Goal: find which of 12 crystals of space group R3 has a bulk modulus of 153 GPa, within 1 GPa. We calculate the bulk modulus one candidate at a time with rigid-ion Morse in LAMMPS.

Below is the mean nearest-neighbour distance per candidate, as found in earlier calculations.

| candidate | mean nearest-neighbour distance (Å) |
|---|---|
| MgZn3Si2Sn2O12 | 1.893 |
| BaZrFe2O6 | 2.049 |
| Mg3ZnSi2Sn2O12 | 1.895 |
| TiNi2SnO6 | 1.971 |
| Mg2TiSnO6 | 1.976 |
| BaTiFe2O6 | 1.990 |
| CrCuSn2O6 | 1.992 |
| Zn4SiGeSn2O12 | 1.914 |
| CaMgSn2O6 | 2.055 |
| MgTiZnSnO6 | 1.971 |
| Ca2TiSnO6 | 2.038 |
| Ti2CoNiO6 | 1.927 |

In earlier results for crystals of space group R3, those with a larger mean nearest-neighbour distance mostly showed a lower bulk modulus. So we lean on the mean nearest-neighbour distance when choosing.

Run 1 is Mg2TiSnO6, and the bulk modulus comes out as 156 GPa. Since the value exceeds the target, the next candidate is CrCuSn2O6, whose mean nearest-neighbour distance is larger at 1.992 Å. Its result is 145 GPa. That falls short. Trying a smaller mean nearest-neighbour distance with BaTiFe2O6 (1.990 Å) gives 153 GPa. This one fits 153 GPa within the tolerance, so the search ends here after three runs.